Locating the biaxial strain in the (0001) plane at which CrC (WC type) attains a given density

The aim of this series is to determine at which biaxial strain in the (0001) plane the density of CrC (WC type) reaches 6.59 g/cm³, within 0.01 g/cm³. Calculations with PW91 in GPAW 26.7.0 are used to answer this. Calculations can be carried out only at the following settings: -3, -2, -1 and 0 %.

The initial run was made at 0 % and produced 6.40 g/cm³. It is established that stretching a crystal usually lowers its density. Given that the value so far is too low, the next setting to examine is -1 %, and its result is 6.50 g/cm³.

On a straight-line estimate through the last two results, the target lies at about -1.9 %. The next run was therefore made at -2 %, the nearest possible setting, and gave 6.60 g/cm³. This lies within the tolerance of the target, and the search is concluded after three runs.